### Tuning the density of LaScTa2O8 (Cm) through the strain along [001] under uniaxial stress

Our aim is to find the strain along [001] under uniaxial stress at which LaScTa2O8 (Cm) has a density of 6.96 g/cm³, within 0.01 g/cm³. To this end we carry out a series of PBEsol calculations in VASP. In answering this, we are restricted to the settings at which a run can be made, namely -1.5, -0.75, 0, +0.75 and +1.5 %.

The first run, at +0.75 %, gives 6.99 g/cm³. To correct a value that is too high, we use the fact that stretching a crystal usually lowers its density. It points to +1.5 % as the next setting, for which we find 6.96 g/cm³. The result therefore lies close enough to the target of 6.96 g/cm³, and we stop after two runs.